### Ge2SnTe3 (I4/mmm): finding the pressure that gives a chosen volume per atom

Goal: find the pressure at which Ge2SnTe3 (I4/mmm) has a volume per atom of 29.2 Å³ (±0.2 Å³). All runs used PET-OMat-S in UPET 0.3.1. Runs are only available at 0, 1.5, 3, 4.5 and 6 GPa.

Starting at 1.5 GPa: 28.2 Å³.

Since pressure lowers the volume per atom and the value so far is too low, 0 GPa is the next setting to try. It gives 29.1 Å³. Close enough to 29.2 Å³, so that ends the search after two runs.